The question is at which pressure the band gap of CuH4C5SN3 (P2_1) reaches 1.149 eV, within 0.007 eV. I answered it with PBE+D3(BJ) calculations in VASP 6.6.1. The set of possible settings is fixed: 0, 2, 4 and 6 GPa.

The first run is at 0 GPa and gives 1.283 eV. The first result, taken at the outermost setting, exceeded the target. The search can only move one way from there, so 4 GPa followed, giving 1.174 eV. The direction was right, but the step was too small. Going further to 6 GPa gives 1.149 eV. That is within the tolerance, so the search stops here.